Candidates: 11 crystals that contain magnesium. The volume per atom of each is calculated in turn with PET-OMat-S in UPET 0.3.1 until one reaches 10.2 Å³ within 0.7 Å³.

For guidance, the already known mean atomic mass of the candidates is tabulated below.

| candidate | structure | mean atomic mass (u) |
|---|---|---|
| MgSiAs2 | Pna2_1 | 50.56 |
| Mg3Pd5 | Pbam | 75.63 |
| MgCd5Te3S3 | Pm | 88.78 |
| MgSc4CdSe8 | F-43m | 67.74 |
| MgMnSeO | Cm | 43.55 |
| SrMgGe | P-6m2 | 61.52 |
| Mg2NbAlO6 | R3 | 26.45 |
| Y2MgAg2Sn | P3m1 | 89.43 |
| DyMg | CsCl type | 93.40 |
| MgZnTe2O8 | P2 | 39.41 |
| Mg2InTlH6 | P4/mmm | 37.39 |

Guide for crystals that contain magnesium: a higher mean atomic mass mostly means a larger volume per atom, according to earlier results.

The first candidate is Mg3Pd5, with a volume per atom of 15.8 Å³. Since the value exceeds the target, SrMgGe is chosen next for its lower mean atomic mass of 61.52 u. Result: 28.5 Å³. The value for SrMgGe is further from the target than before, which the rule of thumb does not predict. Other factors besides the mean atomic mass apply, and the search proceeds. To bring the value down, a crystal with a lower mean atomic mass is taken: Mg2NbAlO6, at 26.45 u. Its result is 10.6 Å³. This crystal meets the target of 10.2 Å³ within tolerance. The search ends after three runs.